## Searching films with (100) faces for a target ionisation energy

The question is which of 9 films with (100) faces has an ionisation energy of 5.510 eV, within 0.200 eV. I calculated candidates one at a time using HSE06@PBE in GPAW. I used structures that had already been relaxed with PBE.

Earlier calculations already give the band gap for all candidates. Here they are:

```
candidate,crystal structure,film,band gap (eV)
SnSiO4(100),P-42_1m,9.1 Å,3.586
ZnSO4(100),I-4,10.0 Å,6.160
ZrO2(100),P4_2/mnm,12.3 Å,5.627
MgZnF4(100),–,"13 Å, F at the surface",6.592
Al2InP3(100),Cmc2_1,17.9 Å,2.396
AlGaTeO6(100),P-42_1m,4.6 Å,3.547
Na2PdAs2(100),Cmcm,12.0 Å,1.085
CsPbBr3(100),I4/mcm,8.3 Å,3.378
AlGaO3(100),C2/m,15.7 Å,4.207
```

I chose the next candidate using a trend from earlier results for films with (100) faces: where the band gap is larger, the ionisation energy is mostly higher as well.

For MgZnF4(100), the first one I calculated, the ionisation energy is 10.857 eV.

Too high. I moved to Al2InP3(100), whose band gap is smaller at 2.396 eV, and got 6.060 eV.

That is too high, so next is a crystal with a smaller band gap: Na2PdAs2(100), with 1.085 eV. It gives 3.932 eV.

After three runs, the search ends without a match. Going by the results so far and the rule I used to pick candidates, the crystal I am after should have a band gap between 1.085 eV and 2.396 eV, but none of the untried candidates falls in that range. The closest I got was Al2InP3(100), at 6.060 eV.